Here we have 8 crystals that contain sulfur, and we want the one whose effective electron mass is 0.157 mₑ, give or take 0.005 mₑ. The effective electron mass of each candidate gets calculated with mTASK in VASP, one after the other. These calculations start from structures relaxed earlier with another method, namely HSE06. The table below lists the band gap of each candidate, known from earlier calculations.

```json
[
  {"candidate": "CdS", "structure": "zinc blende", "band gap (eV)": 2.91},
  {"candidate": "ZnS", "structure": "wurtzite", "band gap (eV)": 4.14},
  {"candidate": "MgS", "structure": "wurtzite", "band gap (eV)": 6.85},
  {"candidate": "AlAgHg2S4", "structure": "I-42m", "band gap (eV)": 1.61},
  {"candidate": "NaAlHg2S4", "structure": "I-42m", "band gap (eV)": 2.18},
  {"candidate": "AlAuHg2S4", "structure": "I-42m", "band gap (eV)": 0.98},
  {"candidate": "ZnAlPS", "structure": "R3m", "band gap (eV)": 3.66},
  {"candidate": "Mg4GaInAg2S8", "structure": "Amm2", "band gap (eV)": 3.71}
]
```

Because earlier results for crystals that contain sulfur show a larger band gap mostly paired with a larger effective electron mass, the band gap guides which candidate to try.

Starting with AlAgHg2S4, we get an effective electron mass of 0.208 mₑ. The value is too high. A crystal with a smaller band gap is taken next, AlAuHg2S4 (0.98 eV), and gives 0.160 mₑ. This is the crystal that meets 0.157 mₑ, and we stop.